This section locates, by PBE calculations in CP2K, the thickness of a film with (110) faces for which the density of states near the Fermi level of TiIn (P4/mmm) equals 1.234 states/eV per atom within 0.060 states/eV per atom. The crystal structures had been relaxed with PBEsol before these calculations. Calculations are available only at 4.2, 6.3, 8.4 and 10.5 Å.

At 4.2 Å, the first calculation yields 2.165 states/eV per atom. Because the first run, at the end of the range, produced a value above the target, the search continued on the only side left. The run at 6.3 Å gave 1.427 states/eV per atom. The change went the right way but fell short. Continuing to 10.5 Å gives 0.972 states/eV per atom. The runs at 6.3 Å and 10.5 Å enclose the target. We therefore choose 8.4 Å, between them, which gives 1.215 states/eV per atom. The result meets the target of 1.234 states/eV per atom within the tolerance, ending the search after four runs.